### Finding a target mean nearest-neighbour distance among crystals that contain carbon

This search covers 10 crystals that contain carbon. The target is a mean nearest-neighbour distance of 1.951 Å, within 0.030 Å. We run HSE06 in VASP 6.6.1 for one candidate at a time.

The table below lists the known mean atomic mass of each candidate.

```json
[
  {"candidate": "Sc2SeC", "structure": "R3m", "mean atomic mass (u)": 45.2},
  {"candidate": "GeC", "structure": "wurtzite", "mean atomic mass (u)": 42.3},
  {"candidate": "Na4P3C4N", "structure": "Pmm2", "mean atomic mass (u)": 20.6},
  {"candidate": "Si6Ge5C", "structure": "P31m", "mean atomic mass (u)": 45.3},
  {"candidate": "GeSiC2", "structure": "P3m1", "mean atomic mass (u)": 31.2},
  {"candidate": "Mg2C3", "structure": "Pnnm", "mean atomic mass (u)": 16.9},
  {"candidate": "MgZn3C4N8", "structure": "C2", "mean atomic mass (u)": 23.8},
  {"candidate": "TaNbC2", "structure": "P-6m2", "mean atomic mass (u)": 74.5},
  {"candidate": "GaSiCN", "structure": "P3m1", "mean atomic mass (u)": 31.0},
  {"candidate": "ZnCN2", "structure": "R-3m", "mean atomic mass (u)": 26.4}
]
```

This rule holds for crystals that contain carbon in earlier results: if the mean atomic mass is higher, the mean nearest-neighbour distance is mostly larger too. It guides the search. We start with ZnCN2. Its mean nearest-neighbour distance comes out as 1.465 Å. The value is below the target. So the next crystal should have a higher mean atomic mass. Si6Ge5C has 45.3 u, and it gives 2.184 Å. A straight line through the last two results reaches the target at a mean atomic mass of about 39.2 u. The nearest remaining candidate is GeC, with 42.3 u. We get 1.970 Å. GeC meets the target with 1.970 Å. We needed three runs in total.